**Finding the biaxial strain in the (001) plane that gives MoSiGe (I4mm) the strain normal to the plane we want**

Which biaxial strain in the (001) plane gives MoSiGe (I4mm) a strain normal to the plane of 1.0 %, to within 0.1 %? We find out by calculating with PBE in VASP. Here the calculations cover -2, -1, +1 and +2 % and no other settings.

At +1 %, our first calculation gives -0.4 %. Right now we are too low. Here the physics helps: a crystal that is stretched in a plane usually gets thinner across it. That points us to -2 %, which gives 1.0 %. That is within the tolerance, so we stop here after two runs.